### A crystal with the wanted ionisation energy among films with (11-20) faces

To find which of 11 films with (11-20) faces reaches an ionisation energy of 5.94 eV (within 0.08 eV), I calculated candidates one after the other using r2SCAN in GPAW 26.7.0. For each candidate, the band gap is known from previous calculations:

| candidate | crystal structure | film | band gap (eV) |
|---|---|---|---|
| CsLuS2(11-20) | R-3m | 4.0 Å | 3.380 |
| RbAsF6(11-20) | R-3 | 11.4 Å | 6.500 |
| ZnHgSeS(11-20) | R3m | 4.0 Å | 2.164 |
| AlInAsP(11-20) | P3m1 | 8.2 Å | 2.018 |
| GeTe(11-20) | R3m | 10.4 Å | 0.782 |
| Zn2TeS(11-20) | R3m | 4.0 Å | 3.149 |
| SrAlSnH(11-20) | P3m1 | 6.7 Å | 0.244 |
| Al2CO(11-20) | P-6m2 | 5.2 Å | 2.203 |
| ZnHgSe2(11-20) | R3m | 8.3 Å | 1.450 |
| AlInSbP(11-20) | R3m | 4.3 Å | 1.960 |
| Ca2PI(11-20) | R-3m | 8.6 Å | 1.885 |

For films with (11-20) faces, previous results suggest that the band gap and the ionisation energy mostly rise together. Candidates with a larger band gap should therefore have a higher ionisation energy, and I chose on that basis. First up was RbAsF6(11-20), with a result of 9.89 eV. The value was above the target. Going to a smaller band gap meant Al2CO(11-20), at 2.203 eV, which gave 4.96 eV. A straight line through the last two results puts the target at a band gap of about 3.057 eV. Of the candidates left, Zn2TeS(11-20) comes nearest (3.149 eV), and it gave 5.99 eV. That puts it within the tolerance, so I stopped the search with this crystal.